Runs with PBEsol in Quantum ESPRESSO 7.5 are used to find the pressure at which SnTe (rock salt) reaches a longitudinal speed of sound of 3.87 km/s. A deviation of up to 0.02 km/s is accepted. Calculations are available only at 0, 1.5, 3 and 6 GPa.

At 0 GPa, the first run gives 3.67 km/s.

A value that is too low came from the first run. That run used a setting at the end of the range. The remaining candidates all lie on one side. 1.5 GPa comes next. The result is 3.80 km/s.

By a straight line through the last two results, the target lies at about 2.3 GPa. Of the available settings, 3 GPa is nearest. It yields 3.91 km/s.

Settings 1.5 GPa and 3 GPa are neighbours. One result lies above 3.87 km/s, the other below it. Both are outside the tolerance. The closer result belongs to 3 GPa and is 3.91 km/s. A linear estimate places the target at about 2.5 GPa.

All runs are collected in the following table. They appear in the order in which they were carried out.

```
pressure (GPa)  longitudinal speed of sound (km/s)
0                                             3.67
1.5                                           3.80
3                                             3.91
```